Using the unnamed code with PBEsol, we search for the pressure that brings the lattice parameter a of PbTiO3 (cubic perovskite) to 3.857 Å within 0.003 Å. The accessible settings are restricted to 0, 2.5, 5, 7.5 and 10 GPa.

The first run, at 7.5 GPa, gives 3.872 Å. The result so far is too high. Given that pressure usually shortens the lattice parameters, 10 GPa is run next and yields 3.858 Å. With this result within tolerance, the search for 3.857 Å ends.